Finding a wanted change in volume per atom among point defects in crystals that contain carbon

The task is to identify, from 12 point defects in crystals that contain carbon, a crystal whose change in volume per atom equals -1.17 % within 0.20 %. I proceed candidate by candidate, calculating the change in volume per atom with PBE in VASP. The following table summarises the distance to the site's neighbours of each candidate, taken from calculations carried out earlier.

```
candidate  crystal structure                                          defect  mean distance to neighbours (Å)
Nb2C               CdI2 type                      Ta-doped, cell of 27 atoms                           2.1948
SiC                      R3m                                         14.3% N                           1.8838
WMoC2                  P-3m1                                          25% In                           2.3343
NbC                rock salt                                        6.25% Sn                           2.2766
Si3C                   P-4m2                                        8.33% Sb                           2.4867
Ti4CN3                P4/mmm                       S-doped, cell of 32 atoms                           2.3439
WMoSiC                  Pmm2  25% N, +0.5% biaxial strain in the (100) plane                           2.2351
NbMoCN                  P3m1                       P-doped, cell of 32 atoms                           2.3612
Si2GeC                Pmn2_1                                           25% B                           2.0024
TiSiC2                  P3m1                      As-doped, cell of 36 atoms                           2.4137
TaVC2                 P4/mmm                                           25% W                           2.2038
NbSiC2                  P3m1                       N-doped, cell of 32 atoms                           1.9733
```

To choose among the candidates, I rely on a trend seen in earlier results for point defects in crystals that contain carbon: where the distance to the site's neighbours is larger, the change in volume per atom is mostly larger as well.

1. I began with Ta-doped Nb2C, for which the change in volume per atom comes out as -0.06 %.
2. As the value is too high, I went on to Si2GeC with 25% B, whose distance to the site's neighbours of 2.0024 Å is smaller. The calculation gives 1.82 %.
3. With Si2GeC with 25% B the value went the wrong way, against the expected tendency. Clearly the distance to the site's neighbours does not settle the matter alone, and the search goes on. Since the value exceeds the target, the next candidate should have a smaller distance to the site's neighbours. I chose SiC with 14.3% N (1.8838 Å) and obtained -1.11 %.

The search is over: this is the crystal that meets the target of -1.17 %.